# A search over films with (010) faces for a given electron affinity

Among 8 films with (010) faces, I looked for one with an electron affinity of 4.142 eV to within 0.080 eV. The calculations were done with RPBE in Quantum ESPRESSO, one candidate at a time. The relaxation of the structures was done separately, with PBEsol, before these calculations. Here is the band gap of each candidate, as known from earlier calculations:

| candidate | crystal structure | film | band gap (eV) |
|---|---|---|---|
| HfO2(010) | P2_1/c | 10.3 Å | 1.6 |
| CdHg2Te2Se(010) | – | 14 Å, Se at the surface | 0.4 |
| CdHg2Te3(010) | – | 14 Å, Te at the surface | 0.7 |
| NbNO(010) | P2_1/c | 10.0 Å | 0.7 |
| NaBS2(010) | P2_1/c | 8.2 Å | 2.2 |
| ZnHg2Te2S(010) | Imm2 | 8.8 Å | 0.6 |
| AlGa2AsP2(010) | Imm2 | 7.8 Å | 1.2 |
| AlInAsP(010) | Cc | 12.2 Å | 1.3 |

Earlier results for films with (010) faces show that those with a larger band gap mostly have a smaller electron affinity, so I used that to guide the choice.

The first calculation, for CdHg2Te3(010), gave 4.260 eV.

Too high, so the search moved to a larger band gap. The next candidate, AlInAsP(010) with 1.3 eV, gave 3.936 eV.

The result lies below the target. The next candidate was AlGa2AsP2(010), with a smaller band gap of 1.2 eV, and it gave 4.065 eV.

Since that is close enough to 4.142 eV, this crystal is the one the search was meant to find, and the search ends after three runs.